## Determination of the pressure that sets the band gap of HfSn2S6 (C2/m)

At which pressure does the band gap of HfSn2S6 (C2/m) come to 0.64 eV, to within 0.03 eV? Calculations with rSCAN in GPAW 26.7.0 are used to find out. Geometry relaxation had been carried out with PBE+D3(BJ) and was not repeated here. Runs are limited to 0, 1.5, 3, 4.5 and 6 GPa.

The first run, at 0 GPa, gives 0.84 eV. Run 1 was made at an extreme setting. Its result exceeds the target, which leaves the settings on one side as the only candidates. 1.5 GPa follows and yields 0.64 eV. This meets the target of 0.64 eV within the tolerance, and the search stops here.